Which of 14 crystals that contain aluminium comes to a Young's modulus of 52.8 GPa, give or take 10.0 GPa? To find out, PET-OMAD-S calculations in UPET 0.3.1 are run for one candidate at a time. Values of the formation energy from earlier calculations are available for all candidates and are shown below.

```
candidate            formation energy (eV/atom)
Al3Cu3Ir2 (P3m1)                          -0.34
Sc4AlGaN6 (C2)                            -1.59
AlGa4In3Sb8 (Pm)                          -0.09
Zr3AlN (Cmcm)                             -1.08
Al2In3P4N (R3m)                           -0.28
GaAlAs2 (P3m1)                            -0.36
Al4SbP2N (Pmm2)                           -0.50
Al3AsPN (Imm2)                            -0.57
Al3Ga5Sb3As5 (P3m1)                       -0.23
AlAgSiTe4 (I-4)                           -0.18
Al3AsP2 (Pmn2_1)                          -0.52
AlGa3InP5 (R3m)                           -0.37
AlGaB2N4 (R3m)                            -0.84
Al4Sb3As (R3m)                            -0.17
```

The choice is guided by earlier results for crystals that contain aluminium, in which the Young's modulus mostly falls as the formation energy rises.

The calculation for Zr3AlN, the first candidate, yields a Young's modulus of 188.8 GPa. The value is too high, which points to a higher formation energy. The next choice, Al4SbP2N at -0.50 eV/atom, yields 113.6 GPa. To bring the result down, a crystal with a higher formation energy is needed, and Al3Ga5Sb3As5, with a formation energy of -0.23 eV/atom, gives 79.5 GPa. That is too high, so a crystal with a higher formation energy is chosen next: AlGa4In3Sb8, whose formation energy is -0.09 eV/atom. It gives 56.6 GPa. With this the result falls inside the tolerance, which identifies the crystal that was looked for.